Selecting a crystal from films with (001) faces by its ionisation energy

Here 12 films with (001) faces are screened for an ionisation energy of 4.383 eV, within 0.100 eV. The ionisation energy of each candidate is computed separately with r2SCAN in VASP. For each candidate, the band gap is available from earlier calculations. The table that follows gives these values.

| candidate | crystal structure | film | band gap (eV) |
|---|---|---|---|
| NaCl(001) | rock salt | 8.4 Å | 5.941 |
| NaBF4(001) | Cmcm | 10.3 Å | 8.890 |
| AlAs(001) | Pa-3 | 10.4 Å | 1.638 |
| MgZnO2(001) | – | 8 Å, Zn at the surface | 1.930 |
| YN(001) | rock salt | 7.3 Å | 0.768 |
| CdCl2(001) | Pnnm | 5.8 Å | 3.087 |
| MgNiO2(001) | – | 8 Å, Ni at the surface | 0.699 |
| CsCl(001) | rock salt | 14.2 Å | 5.356 |
| CaSO4(001) | Cmcm | 7.0 Å | 6.275 |
| RhAsTe(001) | P2_13 | 6.2 Å | 0.458 |
| TaNO(001) | C2/m | 12.8 Å | 2.060 |
| HfO2(001) | Pnma | 6.5 Å | 4.505 |

The choice of candidates rests on earlier results for films with (001) faces. In these, the ionisation energy is mostly higher where the band gap is larger.

1. Beginning with AlAs(001), the calculated ionisation energy is 5.697 eV.
2. The result is above the target. The next candidate, MgNiO2(001), has a smaller band gap of 0.699 eV and gives 4.337 eV.

This crystal is therefore the one that was sought.